To find the strain along [111] under uniaxial stress at which W (bcc) has a volume per atom of 15.86 Å³ (within 0.01 Å³), I ran a series of r2SCAN calculations with VASP. Keep in mind that the available settings are limited to -2.25, -1.5, -0.75 and 0 %.

The first run, at 0 %, gives 15.97 Å³. Because stretching a crystal usually gives it more volume, a result that is too high points toward −1.5 %. Running that setting gives 15.86 Å³. That falls within the tolerance, so no further runs are needed.